We look for the pressure at which Zn6Te2Se3S (P3m1) has a volume per atom of 24.18 Å³, within 0.09 Å³. All runs use PW91 in VASP. Runs are possible only at 0, 1.5, 3 and 4.5 GPa.

The first run, at 0 GPa, gives 24.89 Å³. The value so far is too high. Since pressure lowers the volume per atom, the next run used 3 GPa, which gave 23.66 Å³.

A straight line through the last two runs reaches the target at about 1.7 GPa. The nearest available setting, 1.5 GPa, gives 24.23 Å³. With 24.23 Å³ at 1.5 GPa, the target is met after three runs.